# Selecting among crystals that contain antimony by longitudinal speed of sound

This section follows a search through 9 crystals that contain antimony for a longitudinal speed of sound of 7.498 km/s, with a tolerance of 0.100 km/s, where each candidate was calculated in turn with PET-OMAD-S in UPET.

Previous calculations supply the mean nearest-neighbour distance for all candidates, listed in the table that follows.

```
candidate	structure	mean nearest-neighbour distance (Å)
Ga4SbAs2P	Pmm2	2.43
B3SbAsP	Imm2	2.06
GaIn4Sb3AsP	Cm	2.59
GaInSb2	P3m1	2.70
ZnSnSbP	Cc	2.47
B5Sb2P3	R3m	2.00
Y4SbP3	Pm-3m	2.88
In4SbAs3	P-43m	2.67
InSbS2	R-3m	2.83
```

The choice of candidates was guided by a trend seen earlier for crystals that contain antimony: where the mean nearest-neighbour distance is larger, the longitudinal speed of sound is mostly lower.

For B3SbAsP, the first candidate, the calculated longitudinal speed of sound is 7.131 km/s. Since the result lies below the target, the next candidate has a smaller mean nearest-neighbour distance. It is B5Sb2P3, at 2.00 Å, and it gives 7.503 km/s. The value is close enough to 7.498 km/s to identify this crystal as the one sought, after two runs.